This section concerns the strain along [001] under uniaxial stress needed for the transverse strain of HfTa4C5 (Immm) to reach 0.135 %, within a tolerance of 0.030 %. I ran MACE-MPA-0 calculations in MACE 0.3.16 at successive settings. Calculations can be carried out only at the following settings: -1, -0.5, +0.5 and +1 %.

The initial calculation at -1 % resulted in 0.259 %. The value obtained so far was too high. Since a crystal that is stretched in one direction usually shrinks across it, I chose -0.5 % as the next setting, which gave 0.127 %. With this value inside the tolerance, I stopped the search after two runs in total.